### Finding a crystal with a given mean nearest-neighbour distance among crystals of space group P-3m1

Among 11 crystals of space group P-3m1, I searched for one whose mean nearest-neighbour distance is 1.962 Å to within 0.040 Å. Each candidate was calculated separately with LDA in CP2K. Known mean atomic mass of the candidates:

```
candidate   mean atomic mass (u)
InGe2BiTe5                 123.0
AlSb2P3                     60.6
MnMoP2                      53.2
Al2GaF9                     24.6
GaInCu2O4                   47.0
TiS2                        37.3
ScInGe2Te5                 104.8
MoSeS                       69.0
AgSn                       113.3
Al2Ge2O5                    31.0
Na2AlGaO4                   25.8
```

I guide the choice by a trend seen in earlier results for crystals of space group P-3m1: those with a higher mean atomic mass mostly have a larger mean nearest-neighbour distance.

1. Starting candidate: AlSb2P3, result 2.649 Å.
2. Since the value exceeds the target, I took Na2AlGaO4, whose mean atomic mass is lower at 25.8 u. The result was 1.988 Å.

This crystal is the one I was looking for.